# Biaxial strain in the (001) plane as a route to a target in-plane stress in Cu10Hg2Sb4S13 (I-42m)

To find the biaxial strain in the (001) plane that brings the in-plane stress of Cu10Hg2Sb4S13 (I-42m) to -1.21 GPa within 0.20 GPa, runs with PBEsol in GPAW 26.7.0 are made at several settings. Runs could be performed at -2, -1, +1 and +2 % and at no other settings.

At +1 %, the first run yields 0.83 GPa. Here the value was too high, and more stretching needs more tensile stress. The next setting chosen on that basis was -1 %, giving -0.86 GPa. Continuing in the same direction to -2 % gives -1.61 GPa, since the last step did not go far enough. For the neighbouring settings -2 % and -1 %, the results fall on either side of -1.21 GPa and both lie outside the tolerance. -1 % is the closer, with -0.86 GPa. A straight line between the two results meets the target at about -1.5 %.